For KLaSn2O6 (P4/mmm), the shear strain between [110] and [001] was sought at which the minimum direct gap equalled 1.742 eV to within 0.007 eV. All runs used PBE+D3(BJ) in CP2K. The crystal structures had been relaxed with PBEsol beforehand. Only the settings 0, +2.25, +4.5 and +6.75 % were available for runs.

The search started at +4.5 %, which gave 1.813 eV. The first value was above the target. A probe at +2.25 % was made next and yielded 1.858 eV.

A linear estimate from the last two results put the target at about +8.0 %. The run was made at +6.75 %, the closest setting, and gave 1.742 eV. The result met the target of 1.742 eV within the tolerance, so no further runs were made.